The question considered here is the biaxial strain in the (11-20) plane at which LiNbO3 (R-3c) attains a mean nearest-neighbour distance of 1.946 Å, with a tolerance of 0.002 Å. Calculations with PBE, carried out in VASP 6.6.1, are used to answer it. Calculations are available only at -3, -2, -1 and 0 %.

A first calculation at 0 % yields 1.989 Å. Stretching a crystal usually moves its atoms apart, as is known. As the value so far is too high, the search continues with -1 %, which produces 1.974 Å. A linear estimate from the last two runs places the target at about -2.9 %. The run is made at -3 %, the nearest available setting, and gives 1.945 Å. The result meets the target of 1.946 Å within the tolerance, so the search stops after three runs.